### Candidates among crystals that contain magnesium for a specified maximum zone-centre phonon frequency without LO shift

Which of 10 crystals that contain magnesium has a maximum zone-centre phonon frequency without LO shift of 671.25 cm⁻¹, within 20.00 cm⁻¹? I calculate the maximum zone-centre phonon frequency without LO shift one candidate at a time with PBEsol in the unnamed code.

I start from the bulk moduli of the candidates, which earlier calculations provide:

| candidate | bulk modulus (GPa) |
|---|---|
| MgCd3Te2Se2 (P3m1) | 44.09 |
| MgHgS2 (I-42d) | 58.52 |
| MgSn2Bi2 (R-3m) | 43.49 |
| Mg3Te2Se (P3m1) | 38.93 |
| MgHfTiO5 (Amm2) | 160.76 |
| Y3MgO (Pm-3m) | 73.53 |
| MgGaInO4 (Imma) | 153.93 |
| MgHfO3 (R-3) | 155.08 |
| MgGa3Pt (I4mm) | 86.18 |
| LiMg7 (P-6m2) | 34.60 |

Among crystals that contain magnesium, a higher bulk modulus has mostly gone with a higher maximum zone-centre phonon frequency without LO shift in earlier results. This guides which candidate I try next.

First, MgHfTiO5: 747.92 cm⁻¹.

Above the target, so the next candidate should have a lower bulk modulus. MgGaInO4, at 153.93 GPa, gives 626.49 cm⁻¹.

Too low. I pick MgHfO3, with a higher bulk modulus of 155.08 GPa, and get 659.90 cm⁻¹.

This is the crystal I was looking for, so the search ends here.